We look for the pressure that gives TiSnPb2O6 (P4/mmm) a density of 8.773 g/cm³, within 0.020 g/cm³, using PBEsol calculations in VASP. The available runs cover 0, 3, 6 and 9 GPa and nothing in between.

The first run, at 6 GPa, gives 9.058 g/cm³. It is known that pressure raises the density. With the current value too high, the search moves to 0 GPa and obtains 8.774 g/cm³. With the target reached within the tolerance, no further runs are needed. In total the search took two runs.